### Which of the crystals of space group Cm has the wanted shear modulus

This exercise looks for a shear modulus of 44.7 GPa, within 2.0 GPa, among 12 crystals of space group Cm. Candidates are run one after the other with MACE-MPA-0+D3(BJ) in MACE 0.3.16.

The following table gives the formation energy of the candidates, taken from earlier calculations.

```
candidate    formation energy (eV/atom)
MgBeCd2Te4                       -0.400
Ga6Se5S                          -0.623
InBi4SbTe9                       -0.234
Ga2TeSe                          -0.430
Y2Al3GaN6                        -1.295
HfTi2Pb3O9                       -2.602
GeSnSb4Te8                       -0.155
Mo3SeS5                          -0.945
YAlGaN3                          -1.261
In8Se5S3                         -0.540
InSb3Te4Se2                      -0.220
Bi4TeSe4O                        -0.509
```

The search is guided by earlier results for crystals of space group Cm: where the formation energy is higher, the shear modulus is mostly lower.

First we calculate In8Se5S3: the shear modulus is 16.7 GPa.

Since the value is below the target, the next choice is Y2Al3GaN6, whose formation energy is lower at -1.295 eV/atom. The result is 54.9 GPa.

Drawing a straight line through the last two results gives a formation energy of about -1.093 eV/atom for the target. Next, then, is Mo3SeS5 (-0.945 eV/atom), with 46.0 GPa.

This is the crystal the search was looking for.